## Finding the share of Se replaced by S that gives Sb2Se3 (single layer) a specified lattice parameter a

For Sb2Se3 (single layer), the share of Se replaced by S is sought at which the lattice parameter a equals 3.97 Å within a tolerance of 0.01 Å. The calculations are done with PBE in VASP. Calculations can be carried out only at the following settings: 0, 16.7, 66.7, 83.3 and 100 %.

The search begins at 0 %, where the result is 4.06 Å.

The first run, at the extreme setting, gave a value that was too high, which leaves only one direction open. The run at 16.7 % comes next and yields 4.04 Å.

The result moved toward the target without reaching it, so 66.7 %, further on, is tried next. The result is 3.97 Å.

The target is thus met within the tolerance, and the search concludes after three runs.

The table below summarises every run described so far, arranged in the order of execution.

```
share replaced (%)  a (Å)
0                    4.06
16.7                 4.04
66.7                 3.97
```